Exercise: setting the minimum direct gap of GaP (zinc blende) by changing the biaxial strain in the (001) plane

We want to know at which biaxial strain in the (001) plane the minimum direct gap of GaP (zinc blende) comes to 1.54 eV, allowing 0.01 eV either way. PBE calculations in CP2K will tell us. Keep in mind that runs exist for -3, -2, -1 and 0 % only.

We start at 0 % and get 1.48 eV. Our first run sat at the end of the range of settings, and its value came out too low. Only settings on one side remain, so we try -1 % next, which gives 1.54 eV. This is within the tolerance, so the search ends here.